For Sc2O3 (R-3c), the question was which share of Sc replaced by Ga would bring the volume per atom to 10.677 Å³, within 0.090 Å³. Runs with PBEsol in VASP were made to settle it. Only 0, 25, 50, 75 and 100 % were open to calculation, so the answer had to be chosen from among these values.

The search started with a run at 100 %, which gave 9.736 Å³. With the first run at the end of the available range and its result too low, every remaining candidate lay on one side. We took 75 % next and obtained 10.197 Å³. The linear estimate from the last two runs was about 49 %. The closest setting available was 50 %, and it gave 10.618 Å³. With the result inside the tolerance around the target of 10.677 Å³, the search finished after three runs.

Each of the runs above appears in the table below, listed in the order of calculation.

| share replaced (%) | volume per atom (Å³) |
|---|---|
| 100 | 9.736 |
| 75 | 10.197 |
| 50 | 10.618 |